# Determination of the share of K replaced by Li that sets the density of states near the Fermi level of K (bcc)

Question: at which share of K replaced by Li does the density of states near the Fermi level of K (bcc) reach 0.576 states/eV per atom, within 0.010 states/eV per atom? Calculations with PBEsol in Quantum ESPRESSO are used to answer it. The available settings are restricted to 0, 25, 50, 75 and 100 %.

The search starts at 0 %, which gives 0.754 states/eV per atom.
The first run used the outermost setting and gave a value that is too high. Only settings on one side remain, so the next run uses 50 %. It gives 0.631 states/eV per atom.
The last two runs define a straight line that meets the target at about 72 %. At 75 %, the nearest setting available, the result is 0.582 states/eV per atom.
The run at 75 % gives 0.582 states/eV per atom, which meets the target of 0.576 states/eV per atom. The search is complete after three runs.

For reference, the runs described above are listed below in order of execution.

```
share replaced (%)  DOS within 0.4 eV of the Fermi level (states/eV per atom)
0                                                                       0.754
50                                                                      0.631
75                                                                      0.582
```